Here the mean nearest-neighbour distance of NbN (I4_1md) should come out at 2.246 Å, within 0.004 Å. The unknown is the biaxial strain in the (001) plane. We search for it with PBEsol runs in Quantum ESPRESSO 7.5. Runs are only possible at -2.4, -1.2, 0, +1.2 and +2.4 %.

A first calculation at 0 % gives 2.205 Å.

So far the value is too low. Since stretching a crystal usually moves its atoms apart, the search moves to +2.4 %. The result is 2.246 Å. This is within the tolerance, so the search ends.